## Finding a wanted density among crystals that contain selenium

Find one of 16 crystals that contain selenium whose density is 4.047 g/cm³, within 0.200 g/cm³. You compute the candidates one after another using PBE in GPAW 26.7.0.

The table below lists the mean atomic mass of every candidate, which is already known.

```
candidate	structure	mean atomic mass (u)
YAgSe2	P3m1	88.7
Cu2AuAsSe3S	Cm	83.5
SrAgHSe	P4/nmm	68.9
NiH2SeO5	C2/c	24.4
MgPbSe2	R-3m	97.4
MoSeO6	P4/mmm	33.9
LiGaSe2	Ibam	58.7
Cd4Te3Se	P-43m	113.9
Na3Ag3Au2Se4	Cm	91.9
Hg2TeSe	R-3m	151.9
LiGaSe2	I-42d	58.7
In2HgSe4	I-4	106.6
Pb6Se5S	C2/m	139.2
BaSrTi2Se6	P4/mmm	79.5
Zn5SnSe3S3	P3m1	64.9
CsCrP2Se7	C2	72.7
```

We pick candidates with a simple rule that holds for crystals that contain selenium: a higher mean atomic mass usually comes with a higher density. The first candidate is In2HgSe4, and its density comes out as 5.828 g/cm³. To bring the value down, you take SrAgHSe, with a lower mean atomic mass (68.9 u), and obtain 5.652 g/cm³. That is too high, so the next candidate has a lower mean atomic mass: MoSeO6, with 33.9 u. It gives 4.220 g/cm³. The value is close enough to 4.047 g/cm³, so this crystal is the answer.